We look among 15 films that contain oxygen for one with a band gap of 3.1 eV, to within 0.1 eV. Each candidate is calculated separately with r2SCAN in VASP. For each candidate we already have the mean nearest-neighbour distance from previous calculations, as listed here:

| candidate | crystal structure | film | mean nearest-neighbour distance (Å) |
|---|---|---|---|
| In2O3(100) | C2/m | 5.8 Å | 2.090 |
| RhO2(110) | rutile | 12.7 Å | 1.939 |
| NbInO4(001) | P2/c | 5.1 Å | 1.907 |
| HfSnO4(100) | Cmmm | 13.5 Å | 2.020 |
| CaTiO3(001) | Pnma | 5.3 Å | 1.939 |
| Na2SeO4(010) | Fddd | 12.9 Å | 1.837 |
| InGaZnO4(11-20) | R3m | 6.6 Å | 1.937 |
| SnSiO4(010) | P2_12_12 | 9.8 Å | 1.759 |
| GeO2(0001) | P3_221 | 9.5 Å | 1.737 |
| Ba2CaMoO6(110) | Fm-3m | 8.8 Å | 2.119 |
| LaVO4(110) | I4_1/amd | 10.5 Å | 1.833 |
| Y2HfO5(001) | Cmcm | 5.4 Å | 2.066 |
| MgSiO3(001) | C2/c | 7.4 Å | 1.688 |
| SiO2(10-10) | R32 | 4.6 Å | 1.602 |
| NaNO2(110) | Imm2 | 9.1 Å | 1.545 |

We rely on a trend seen earlier for films that contain oxygen: where the mean nearest-neighbour distance is larger, the band gap is mostly smaller. This helps decide which candidate comes next. We start with HfSnO4(100). It gives 2.0 eV. Since the value is too low, the next choice is Na2SeO4(010), whose mean nearest-neighbour distance of 1.837 Å is smaller. It yields 4.0 eV. The last two results, joined by a straight line, indicate a mean nearest-neighbour distance of about 1.919 Å. The next candidate is therefore NbInO4(001), whose mean nearest-neighbour distance of 1.907 Å is closest, and the calculation gives 3.1 eV. This crystal falls within the tolerance of the target, so the search ends with it.